Selection of crystals that contain lead by minimum direct gap

Which of 11 crystals that contain lead has a minimum direct gap of 1.237 eV, within 0.040 eV? The minimum direct gap is calculated for one candidate at a time with WC in SIESTA.

Earlier calculations give the following volumes per atom for the candidates.

```
candidate	volume per atom (Å³)
SrHfTiPbO6 (F-43m)	12.93
TiSnPb2O6 (R3m)	13.10
ZrHf2Pb3O9 (Pmm2)	14.20
HfPbO2F2 (R3m)	13.66
CsPbF3 (cubic perovskite)	22.66
ZnPb3Se4 (P3m1)	33.14
SnPbO3 (cubic perovskite)	13.83
MgPbS2 (R3m)	28.47
MgPbS2 (P-4m2)	28.86
Zr2HfPb3O9 (Cmmm)	14.22
Zr2SnPb3O9 (Cmmm)	14.18
```

For crystals that contain lead, earlier results indicate that the minimum direct gap mostly falls as the volume per atom rises: a larger volume per atom usually means a smaller minimum direct gap. This informs the selection.

Calculation begins with SrHfTiPbO6, whose minimum direct gap is 2.533 eV. The value is too high. MgPbS2 (P-4m2) is calculated next, because its volume per atom of 28.86 Å³ is larger. The result is 1.849 eV. To lower the result, ZnPb3Se4, with a larger volume per atom of 33.14 Å³, is calculated next: 1.245 eV. This crystal is therefore the one sought, and the search ends.